For HfAlPd2 (Heusler), the aim was to find the pressure at which the bulk modulus reaches 178.52 GPa, to within 4.00 GPa. The calculations were made with PET-OMAD-S in UPET 0.3.1. Please keep in mind that the runs are restricted to 0, 4, 8 and 16 GPa.

The starting point was 0 GPa, where the result was 158.10 GPa. 8 GPa was tried next, because the first run, made at the end of the range of settings, gave a value that was too low and left candidates on one side only. It gave 194.46 GPa. A linear estimate from the last two runs places the target at about 4.5 GPa. I ran the nearest available setting, 4 GPa, and obtained 176.27 GPa. With this result the target is met within the tolerance, after three runs.